Finding a wanted work function among films with (110) faces that contain silver

Among 14 films with (110) faces that contain silver, you look for a work function of 4.46 eV, with a tolerance of 0.04 eV. The calculations run one by one in GPAW with PBE.

We start from known values. The next table gives the mean nearest-neighbour distance of each candidate from earlier work.

```
candidate       crystal structure                     film  mean nearest-neighbour distance (Å)
LiInAg2(110)              Heusler                    9.4 Å                                2.810
CoCu2Ag(110)               P4/mmm                    7.6 Å                                2.500
Li2TiAg3(110)                   –  13 Å, Ti at the surface                                2.743
TiAlAgRu(110)               F-43m                    6.6 Å                                2.630
Li3Al5Ag2(110)                  –  11 Å, Ag at the surface                                2.717
Li2HfAg3(110)                   –  13 Å, Hf at the surface                                2.753
Li2AgSn(110)              Heusler                    6.9 Å                                2.766
Fe2CoAg(110)                 Pmmm                    8.6 Å                                2.475
Li2ZrAg3(110)                   –  13 Å, Zr at the surface                                2.741
Ag(110)                       fcc                   11.7 Å                                2.882
NaYInAg(110)                 P4mm                   10.3 Å                                3.050
YInAg(110)                   I4mm                   12.4 Å                                3.006
LiCdAg2(110)              Heusler                   11.7 Å                                2.815
Zn2CuAg(110)                    –   8 Å, Ag at the surface                                2.604
```

Among films with (110) faces that contain silver, those with a larger mean nearest-neighbour distance mostly have a smaller work function in earlier results, and this guides our choice.

The first candidate is Li2AgSn(110), and its work function comes out as 3.91 eV. Since the value falls short of the target, Zn2CuAg(110) comes next, with a smaller mean nearest-neighbour distance of 2.604 Å. It gives 4.43 eV. The value is close enough to 4.46 eV, so this crystal is the answer.